This section determines the strain along [001] under uniaxial stress for which Mg2AsP7 (P1) has a minimum direct gap of 0.445 eV, with a tolerance of 0.006 eV. The calculations were done with GPAW at the PBEsol level. Permitted settings for the runs: -3, -2, -1 and 0 %.

The search starts at 0 %, with a result of 0.459 eV. Run 1 was made at an extreme setting. Its result exceeds the target, which leaves the settings on one side as the only candidates. −1 % follows and yields 0.428 eV. The search ends without a match. Between the adjacent settings −1 % and 0 % the result crosses the target of 0.445 eV, yet both results lie outside the tolerance. Best result: 0.459 eV, at 0 %. Estimated setting for 0.445 eV by linear interpolation: about −0.5 %.